Among 12 crystals of space group C2/m that contain oxygen, which one has a band gap of 7.53 eV, within 0.20 eV? Calculations with DD-r2SCANH in VASP 6.6.1 check one candidate at a time. Before these calculations, the structures were relaxed with r2SCAN.

Known values of the mean atomic mass for all candidates:

```
candidate   mean atomic mass (u)
SiO2                        20.0
Lu2Si2O7                    47.1
AlGa2Ag3O6                  48.8
Y2Si2O7                     31.5
Y2ScAu3O6                   75.8
Y2ScAg3O6                   53.5
Na3Y2ScO6                   32.3
GeO2                        34.9
Y2ScCu3O6                   42.5
Ca3V2O8                     26.9
Sc2Si2O7                    23.5
Ga2O3                       37.5
```

Earlier results for crystals of space group C2/m that contain oxygen show that a higher mean atomic mass mostly goes with a smaller band gap. We use this to choose. We begin with Y2ScAu3O6 and get 3.97 eV. The result is below the target. We pick a crystal with a lower mean atomic mass. This is AlGa2Ag3O6, at 48.8 u. It gives 2.82 eV. The rule of thumb did not hold for AlGa2Ag3O6. Its result moved away from the target. The mean atomic mass is not all that counts. The search goes on. To raise the value, SiO2 is calculated (mean atomic mass 20.0 u, lower): 9.88 eV. Draw a straight line through the last two results. It meets the target at a mean atomic mass of about 29.6 u. So we try Y2Si2O7, whose mean atomic mass is 31.5 u. It gives 8.31 eV. From the last two results, a straight line points to a mean atomic mass near 37.2 u. Ga2O3 is nearest among the rest, at 37.5 u. It gives 5.50 eV. A linear estimate from the last two results gives a mean atomic mass of about 33.2 u. The closest remaining candidate is Na3Y2ScO6 (32.3 u). Its result is 7.60 eV. This crystal matches the target. The search ends.